At which biaxial strain in its plane does the film height of Sc2TeSe2 (single layer) reach 6.48 Å, within 0.01 Å? We answer this with PBE calculations in VASP. We can only run the calculations at -1.5, -0.75, 0, +0.75 and +1.5 %.

The first run, at +1.5 %, gives 6.38 Å. The value from the first run, made at the extreme setting, is too low. With only one direction left, we take 0 % next. The result is 6.48 Å. This meets the target of 6.48 Å within the tolerance. The search is complete.